Using PBE in CP2K, we calculate the formation energy of 13 crystals of space group Cm one after the other until one of them comes within 0.07 eV/atom of -0.35 eV/atom. We start from results that are already available. Earlier calculations give the following values of volume per atom for the candidates.

| candidate | volume per atom (Å³) |
|---|---|
| Si7Ge3SnC5 | 14.76 |
| Ga5AsP3N | 19.44 |
| GeSn5O6 | 18.83 |
| Al3Ga2Sb3As2 | 27.63 |
| In2AsP | 28.24 |
| GeSnTe2 | 31.37 |
| CrWP4 | 13.96 |
| Ge3TeSeS | 24.85 |
| SiGe3Sn2 | 27.25 |
| TaNbSb2 | 21.74 |
| TiSiAs2O | 17.90 |
| AlGaO3 | 10.35 |
| Sc5GaN6 | 13.27 |

In crystals of space group Cm, as earlier results show, the formation energy is mostly higher when the volume per atom is larger. This served as our guide in the search.

First we calculate TaNbSb2 and obtain 0.00 eV/atom.

To bring the value down, we take GeSn5O6, which has a smaller volume per atom (18.83 Å³). This gives -1.16 eV/atom.

The next candidate is chosen with a straight line through the last two results, which meets the target at a volume per atom of about 20.86 Å³. This is closest to Ga5AsP3N (19.44 Å³), which gives -0.33 eV/atom.

This crystal therefore meets the requirement, which completes the search after three runs.